The biaxial strain in the (110) plane at which TiCo2Ir (P4/mmm) reaches a chosen Fermi velocity

The question was at which biaxial strain in the (110) plane the Fermi velocity of TiCo2Ir (P4/mmm) comes to 3.12 ×10⁵ m/s, within 0.01 ×10⁵ m/s. I answered it by calculations with r2SCAN in VASP. The calculations can only be carried out at -1, -0.5, 0, +0.5 and +1 %, so the answer is limited to these settings.

A first run at 0 % gave a value of 3.22 ×10⁵ m/s. This value is too high. As one run does not show which way to go, I tried +1 % next, which gave 3.12 ×10⁵ m/s. With this result the target is met within the tolerance, after two runs.